Our task concerns Si6Ge7Pb2C (P3m1). We look for the pressure at which its lattice parameter c is 27.672 Å, within 0.009 Å. The calculations use MACE-MPA-0 and run in MACE 0.3.16. Only the following settings can be chosen for a run: 0, 0.5, 1 and 1.5 GPa.

Our starting point is 0.5 GPa. There the calculation gives 27.604 Å.

The current value is too low. Here the physics helps, since pressure usually shortens the lattice parameters. The next setting is therefore 0 GPa. It gives 27.671 Å.

This is within the tolerance. So the search stops here.